# Finding the pressure that gives Ti5Se4 (I4/m) a target volume per atom

Calculations with PBEsol in VASP 6.6.1 are used to find out at which pressure the volume per atom of Ti5Se4 (I4/m) equals 16.67 Å³, to within 0.06 Å³. Calculations are possible at 0, 2.5, 5 and 7.5 GPa. Settings in between these values are not covered.

At 0 GPa, the first calculation gives 17.52 Å³. A result that is too high can be corrected with a known relation, namely that pressure lowers the volume per atom. Following it, the search continues at 5 GPa, which gives 16.70 Å³. This value matches 16.67 Å³ within the tolerance, which ends the search.